# Control of the ionisation energy of GaP (zinc blende) through the thickness of a film with (110) faces

The aim was an ionisation energy of 5.40 eV for GaP (zinc blende), within 0.01 eV, by varying the thickness of a film with (110) faces. Calculations used PBEsol in Quantum ESPRESSO 7.5. Only 5.8, 9.6, 13.5 and 17.3 Å are available as settings for the runs.

The run at 13.5 Å gives 5.30 eV. The value is too low, and one run does not show which way to go. A run at 17.3 Å gives 5.29 eV.

Since the result moved away from the target, we tried 9.6 Å instead. It gives 5.32 eV. The value moved toward the target but did not reach it. The next run, at 5.8 Å, gives 5.40 eV. The target was 5.40 eV, and this result is within the tolerance. The search ended after four runs.